### The Fermi velocity of crystals of space group I4/mmm that contain palladium and the choice of a crystal

Among 11 crystals of space group I4/mmm that contain palladium, one with a Fermi velocity of 3.307 ×10⁵ m/s, within 0.100 ×10⁵ m/s, is sought. Candidates are calculated one at a time with PBE in FLEUR MaX-R8.1. The geometries come from an earlier relaxation with PBEsol. Already known for each candidate is the mean atomic mass, listed as follows.

```
candidate,mean atomic mass (u)
NbPd3,103.04
Pd,106.42
TiPd2,86.90
Fe2PdPt,103.30
Ti2Pd,67.38
InPd3,108.52
TaPd3,125.05
Hf2Pd,154.47
Ni2Pd,74.60
TlPd3,130.91
VPd3,92.55
```

Earlier results for crystals of space group I4/mmm that contain palladium show that those with a higher mean atomic mass mostly have a higher Fermi velocity. The choice of candidate follows this rule.

The search starts with Hf2Pd, which gives 4.841 ×10⁵ m/s. Too high. Moving to a lower mean atomic mass, the next candidate is TaPd3 (125.05 u), which gives 5.359 ×10⁵ m/s. Contrary to the rule of thumb, TaPd3 lies further from the target, which shows that the mean atomic mass does not decide alone. The search continues. Since the result is too high, TiPd2 is taken next, with its lower mean atomic mass of 86.90 u. It gives 3.309 ×10⁵ m/s. With this value inside the tolerance, the search is complete after three runs.